For Hf2TaNbC4 (C2/m), we want the biaxial strain in the (001) plane at which its strain normal to the plane equals -0.781 % within 0.100 %. Runs with PBEsol in VASP 6.6.1 settle this. Calculations were possible only at -3, -1.5, +1.5 and +3 %.

Our first run is at -1.5 %, and it comes out at 0.751 %.

The value so far is too high. Since a crystal that is stretched in a plane usually gets thinner across it, the next setting should lie on the side that corrects this, so we try +1.5 %, which gives -0.717 %. With this result inside the tolerance, we can stop the search.